At which biaxial strain in the (0001) plane does the volume per atom of SiC (P6_3mc) come to 10.525 Å³, within 0.020 Å³? This is found out here by a series of calculations with PBEsol, carried out in CP2K. It should be kept in mind that runs are possible at -1, -0.5, 0, +0.5 and +1 % and at no other settings.

First, the calculation is run at 0 %, giving 10.429 Å³. The result obtained so far is too low. This can be corrected by using the fact that stretching a crystal usually gives it more volume. On that basis +0.5 % is chosen, giving 10.523 Å³. This is within the tolerance, so the search is complete.